For Cd4Te2SeS (P3m1), which biaxial strain in the (0001) plane gives a strain normal to the plane of 1.2 % within 0.1 %? Calculations with r2SCAN in GPAW answer this. We can run at -1.5, -0.75, +0.75 and +1.5 % and at no other setting.

Start at -0.75 %. Result: 0.6 %.

The value so far is too low. Since a crystal that is stretched in a plane usually gets thinner across it, the next setting is -1.5 %. It gives 1.3 %. This is within the tolerance. The search ends after two runs.